Calculations with PBE+D3(BJ) in Quantum ESPRESSO 7.5 are carried out at several values of the biaxial strain in the (0001) plane until the density of Ga6In2Se5S3 (P3m1) lies within 0.01 g/cm³ of 5.01 g/cm³. Results can be obtained at -2.25, -1.5, -0.75 and 0 % and at no other setting.

The initial run is made at 0 % and gives 4.85 g/cm³. Given that stretching a crystal usually lowers its density, a value that is too low points towards -0.75 %. The run at that setting gives 4.91 g/cm³. The straight line through the two most recent results meets the target at about -2.00 %. The nearest possible setting is -2.25 %, and it gives 5.01 g/cm³. This falls within the tolerance of the target, so the search ends.